Using VASP with PBEsol, the search determines the strain along [001] under uniaxial stress at which the transverse strain of MgO (P4_2/mnm) equals −0.498 %, within a tolerance of 0.090 %. Calculations are limited to a fixed set of settings, namely -2, -1, +1 and +2 %.

The initial run is made at +2 % and returns −0.920 %. The latest result is too low. The next setting is taken from the side indicated by the fact that a crystal that is stretched in one direction usually shrinks across it, so the search proceeds to +1 %, where the value is −0.453 %. Since the result falls inside the tolerance, the search is complete after two runs. An interpolation between the calculated points places the exact value of −0.498 % at about +1.10 %.